## Locating a target volume per atom among crystals of space group I4/mmm

For a set of 12 crystals of space group I4/mmm, a candidate with a volume per atom of 12.4 Å³, within 1.0 Å³, was sought. The calculations were performed with VASP and r2SCAN, one candidate at a time. The candidates are listed below together with their known mean atomic mass.

| candidate | mean atomic mass (u) |
|---|---|
| K5Ca2P3 | 37 |
| LaRu2Si2 | 79 |
| Sr5Pb3 | 132 |
| ScAlTl2F8 | 53 |
| BaAg2S2 | 83 |
| Sr2SiO4 | 38 |
| YRh2Ge2 | 88 |
| SrFe2As2 | 70 |
| YC2 | 38 |
| TiTa2Mo2C5 | 66 |
| Cs5Sr2Bi3 | 147 |
| Pb3Te2S | 151 |

The choice of the next candidate was based on earlier results for crystals of space group I4/mmm, according to which a higher mean atomic mass is mostly accompanied by a larger volume per atom. For BaAg2S2, the first candidate, the volume per atom was calculated as 22.7 Å³. As the value was too high, ScAlTl2F8 was taken next because of its lower mean atomic mass of 53 u. A value of 15.7 Å³ was obtained. The value being above the target, the next candidate was Sr2SiO4, which has a lower mean atomic mass (38 u). It gave 12.0 Å³. Since this result lies within the tolerance, the search was concluded with this crystal.